Search among crystals that contain aluminium for a target elastic constant C11

Sought is a crystal among 13 crystals that contain aluminium whose elastic constant C11 is 241 GPa (within 8 GPa). Candidates are calculated one after the other with PET-MAD-S 1.6, using UPET.

Values of mean nearest-neighbour distance, known for each candidate from previous calculations, are summarised in the following table.

```
candidate        structure  mean nearest-neighbour distance (Å)
Li2AlAg              F-43m                                 2.72
LiAlSn        half-Heusler                                 2.78
AlGaIn4N6             P3m1                                 2.03
AlCuAgIr              P3m1                                 2.57
Al4In2PN5             P3m1                                 1.95
AlIn2Sb2N            I-4m2                                 2.45
TaAl6W              P4/mmm                                 2.69
AlGa2In3AsN5          P3m1                                 2.05
Al5InSb4As2           P3m1                                 2.58
Li2AlTl            Heusler                                 2.84
AlGa4N5                I-4                                 1.92
Al2GaSb3              P3m1                                 2.67
Al4Sb3As             P-43m                                 2.57
```

For crystals that contain aluminium, earlier results indicate that the elastic constant C11 is mostly lower when the mean nearest-neighbour distance is larger. This trend was applied when selecting candidates. First, Al5InSb4As2 is tried, giving 95 GPa. With the result below the target, AlGa2In3AsN5 is calculated next, as its mean nearest-neighbour distance of 2.05 Å is smaller. This yields 205 GPa. The result is below the target. Al4In2PN5, whose mean nearest-neighbour distance is smaller (1.95 Å), is calculated next, and 240 GPa is obtained. Since the result lies within the tolerance of the target, the search among the crystals is ended here, after three runs.